For MgPb2SeS2 (P-3m1), we look for the biaxial strain in the (0001) plane that gives a density of 6.406 g/cm³, to within 0.010 g/cm³. Each run is a rev-vdW-DF2 calculation in CP2K 2026.2. The choice is restricted to 0, +1, +2 and +3 %, since these are the only settings at which a run can be made.

At +3 %, the starting point, the result is 6.225 g/cm³. So far the value is too low. Physics gives a clear hint here: stretching a crystal usually lowers its density. Following that hint, we move to +2 % and obtain 6.290 g/cm³.

Drawing a straight line through the last two results, we expect the target at roughly +0.2 %. We run at 0 %, the closest available setting, and obtain 6.431 g/cm³. Since 0 % and +2 % bracket the target, the next run is at +1 %, between the two. The result is 6.359 g/cm³. The target of 6.406 g/cm³ lies between the results for 0 % and +1 %, two neighbouring settings, but neither result is within the tolerance. The closer of the two is 0 %, with 6.431 g/cm³. A straight line between the two results reaches the target at about +0.3 %.